## Finding the share of In replaced by Al that gives In2O3 (C2/m) the wanted volume per atom

This search looks for the share of In replaced by Al that gives In2O3 (C2/m) a volume per atom of 12.76 Å³, within 0.20 Å³. All runs use PBE in VASP. The available settings are 0, 25, 50, 75 and 100 %, and no others can be run.

Starting at 100 %, we get 9.65 Å³. With the first run at one end of the range and its value too low, the remaining choices all lie on one side. Running 50 % gives 12.21 Å³. The step helped but did not get us there, so we push on to 0 %, which gives 13.78 Å³. A linear estimate based on the last two runs lands at about 32 %. The run at the nearest setting, 25 %, gives 12.74 Å³. With that, the result is inside the tolerance and no further runs are needed.